The density of MnFeNiPt (Pmmm) as a function of the biaxial strain in the (001) plane

At which biaxial strain in the (001) plane does the density of MnFeNiPt (Pmmm) reach 13.190 g/cm³, within 0.030 g/cm³? We answer this with LDA calculations in VASP. Runs can be carried out at -2.4, -1.2, 0, +1.2 and +2.4 % but not in between or beyond these settings.

Our first run is at 0 % and gives 12.860 g/cm³. It is well established that stretching a crystal usually lowers its density. With the current value too low, the sensible next choice is -2.4 %, and it yields 13.192 g/cm³. The result falls within the tolerance, which completes the search in two runs.